**A crystal among crystals of three elements with the target mean nearest-neighbour distance**

To find which of 13 crystals of three elements has a mean nearest-neighbour distance within 0.0300 Å of 2.9493 Å, I calculated the candidates in turn with optB88-vdW, using SIESTA. These are the candidates, each with its known mean atomic mass:

```
candidate          mean atomic mass (u)
CaZnO2 (I4_1/amd)                    34
NbSbF (R3m)                          78
TiZnO3 (R-3)                         32
Pt2SiGe (P2_1/m)                    123
Mg6SbAs3 (Cm)                        49
GeSb2S4 (R-3m)                       63
NiRuSi4 (P4/mmm)                     45
InAg9Bi2 (P-6m2)                    125
LaSF (P4/nmm)                        63
ZnCdSe2 (P-4m2)                      84
CaSO4 (Cmcm)                         23
ZrHfC2 (P4/mmm)                      73
TiTaMo2 (P2/m)                      105
```

From what we already know about crystals of three elements, a larger mean nearest-neighbour distance usually comes with a higher mean atomic mass. That guided the next pick.

I started with NiRuSi4, whose mean nearest-neighbour distance came out at 2.3994 Å.

As the last result was too low, the search moved to a higher mean atomic mass and took TiTaMo2 (105 u), giving 2.7207 Å.

Too low. Next I took InAg9Bi2, whose mean atomic mass is higher (125 u), and got 2.9427 Å.

That makes this the crystal I was after, matching 2.9493 Å closely enough.